To find out at which pressure the lattice parameter a of Mg5PbSe3S3 (Cm) equals 14.88 Å within 0.09 Å, a series of SevenNet-0 runs was made in SevenNet. Keep in mind that results exist only at 0, 2, 4 and 8 GPa.

A first calculation at 0 GPa comes out at 15.37 Å. So far the result is too high. We know that pressure usually shortens the lattice parameters, so the search moves to 4 GPa. That run gives 14.84 Å. It is within the tolerance, so the search is done after two runs. Between the runs, an interpolated estimate for exactly 14.88 Å is about 3.70 GPa.